We search 11 crystals of space group Cm for a mean nearest-neighbour distance of 2.0503 Å, allowing 0.0300 Å. The candidates are calculated one after another with PBEsol, using SIESTA. The mean atomic mass of every candidate is already known and is listed below.

| candidate | mean atomic mass (u) |
|---|---|
| Al2B3P3N2 | 20.73 |
| Zn4Te2SeS | 78.47 |
| LuTa2AlSe8 | 99.63 |
| ScAl2GaIn2N6 | 40.19 |
| GePb2C | 124.76 |
| GeSnS2 | 63.86 |
| Al2Ga3Sb2As2P | 68.75 |
| ZrSnPb2Se6 | 109.82 |
| Si5Sn2C3 | 41.39 |
| Rb2IBrO6 | 47.37 |
| SiSn7 | 107.38 |

The choice is guided by earlier results for crystals of space group Cm, in which a higher mean atomic mass mostly comes with a larger mean nearest-neighbour distance.

The first candidate is GeSnS2, with a mean nearest-neighbour distance of 2.7348 Å. The value exceeds the target, which points to a crystal with a lower mean atomic mass. ScAl2GaIn2N6 has 40.19 u, and its calculation gives 1.9702 Å. A straight line through the last two results puts the target at a mean atomic mass of about 42.67 u. Among the remaining candidates, Si5Sn2C3 comes nearest, with 41.39 u, and gives 2.0299 Å. This crystal meets the target of 2.0503 Å within the tolerance, so it is the one we wanted.